To identify which of 11 crystals that contain oxygen has a volume per atom of 12.42 Å³ within 0.10 Å³, we compute the volume per atom of individual candidates sequentially with PBEsol in VASP.

The table below lists the previously known mean atomic mass of each candidate.

```json
[
  {"candidate": "LiAgBi2O6 (R3)", "mean atomic mass (u)": 63},
  {"candidate": "ZnPbBi2O6 (R3)", "mean atomic mass (u)": 79},
  {"candidate": "Zr2Hf3NO4 (R3m)", "mean atomic mass (u)": 80},
  {"candidate": "Cu3Sn4O12 (Im-3)", "mean atomic mass (u)": 45},
  {"candidate": "Li4NbCo3O8 (R-3m)", "mean atomic mass (u)": 27},
  {"candidate": "Zr2SnPbO6 (Pmm2)", "mean atomic mass (u)": 60},
  {"candidate": "Na2PtGeO4 (P-3m1)", "mean atomic mass (u)": 47},
  {"candidate": "TiPbTeO2 (Pmm2)", "mean atomic mass (u)": 83},
  {"candidate": "ZrHf2SiO8 (C222)", "mean atomic mass (u)": 50},
  {"candidate": "Ag3NO4 (P-43n)", "mean atomic mass (u)": 50},
  {"candidate": "MgIn2O4 (Imma)", "mean atomic mass (u)": 45}
]
```

For crystals that contain oxygen, prior data suggest that the mean atomic mass and the volume per atom rise together: a higher mean atomic mass mostly coincides with a larger volume per atom. This relation is used to guide the search. For the first candidate, Cu3Sn4O12, the calculation yields 11.58 Å³. With the result too low, ZrHf2SiO8 is selected for its higher mean atomic mass (50 u). Its calculated value is 12.47 Å³. Its result meets the target of 12.42 Å³, so this is the crystal that was looked for.